Which pressure gives MgCdHF3 (Cmcm) the wanted change in volume per atom

At which pressure does MgCdHF3 (Cmcm) have a change in volume per atom of -7.635 %, within 0.400 %? The calculations below, done with PET-OMat-S in UPET, answer this. Runs are possible only at 3, 6, 9 and 12 GPa.

Starting at 9 GPa gives -10.570 %.

Since the result is too low and a single run shows no direction, I ran 3 GPa next. It gives -4.194 %.

The linear estimate from the last two runs is about 6.2 GPa. The closest setting available is 6 GPa, giving -7.636 %.

That is close enough to -7.635 %, so no further runs are needed.

The runs above, in the order they were done:

```
pressure (GPa)  change in volume (%)
9                            -10.570
3                             -4.194
6                             -7.636
```